The question here is the share of K replaced by Rb at which K3Cr2AgO8 (P-3m1) attains a volume per atom of 17.02 Å³, within 0.06 Å³, and it is answered by calculations with vdW-DF-cx in SIESTA. Runs could be performed at 0, 33.3, 66.7 and 100 % and at no other settings.

The search begins at 66.7 %, which gives 16.66 Å³. This is too low, and one run does not show which way to go, so a second run is made at 100 %. It gives 17.05 Å³. The result falls within the tolerance, which concluded the search. Between the runs, interpolation gives about 97.4 % as the point where 17.02 Å³ is reached exactly.